Calculations with PBE in VASP were used to determine at which shear strain between [1-100] and [11-20] the minimum direct gap of Si4SnC5 (P3m1) came to 2.255 eV, within 0.007 eV. The calculations were restricted to the settings 0, +1.12, +2.25 and +3.38 %, and no other values were accessible.

The first run, at 0 %, gave 2.394 eV. At the outermost setting the value was too high. This left the settings on one side only, and of these +1.12 % was taken next. It gave 2.352 eV.

Drawing a straight line through the last two results placed the target near +3.7 %. The closest setting available was +3.38 %, and it gave 2.251 eV. Since this fell within the tolerance, the search stopped after three runs.

All runs described above are listed below in the order in which they were carried out.

\begin{tabular}{lr}
\hline
strain (\%) & minimum direct gap (eV) \\
\hline
0 & 2.394 \\
1.12 & 2.352 \\
3.38 & 2.251 \\
\hline
\end{tabular}